Pressure and the lattice parameter c of Sr2TaBiO6 (P4/mmm)

At which pressure does the lattice parameter c of Sr2TaBiO6 (P4/mmm) come to 8.30 Å, within a tolerance of 0.01 Å? This is established through calculations with SevenNet-l3i5 using SevenNet 0.13.0. Only the settings 0, 3, 6 and 12 GPa are accessible to calculation.

An initial calculation at 0 GPa yields 8.54 Å. The result so far is too high. The relation that pressure usually shortens the lattice parameters determines the side on which the search continues, and the calculation at 6 GPa yields 8.40 Å. A linear estimate based on the last two results places the target near 10.3 GPa. The run is therefore made at 12 GPa, the closest available setting, and yields 8.30 Å. The target is thereby reached within the tolerance, and the search closes after three runs.

For reference, the runs are tabulated below in the order of their execution.

| pressure (GPa) | c (Å) |
|---|---|
| 0 | 8.54 |
| 6 | 8.40 |
| 12 | 8.30 |